# Finding the pressure at which TaSbCl (P3m1) reaches a set volume per atom

At which pressure does the volume per atom of TaSbCl (P3m1) reach 20.7 Å³, within 0.1 Å³? PBE+D3(BJ) calculations in VASP answer this. No setting other than 0, 2, 4, 6 and 8 GPa can be run.

A first calculation at 0 GPa returns 21.5 Å³. It is known that pressure lowers the volume per atom. The value so far is too high, so the search continues with 4 GPa, which yields 20.1 Å³.

A straight line through the two latest results meets the target near 2.3 GPa, so the next run uses 2 GPa and gives 20.7 Å³. The result lies close enough to 20.7 Å³, within the tolerance, and the search is complete.